### Setting thickness of a film with (11-20) faces to obtain a target ionisation energy for AlInSbP (R3m)

At which thickness of a film with (11-20) faces would the ionisation energy of AlInSbP (R3m) come to 4.76 eV, within 0.03 eV? This was determined by PBEsol calculations in VASP. Calculations could be carried out only at 4.2, 6.3, 8.4 and 10.5 Å.

Starting at 8.4 Å, the calculated value was 4.97 eV.

The value was above the target. Since one run gave no direction, a second run followed at 10.5 Å, giving 4.74 eV.

The tolerance was met at this point, and the search ended.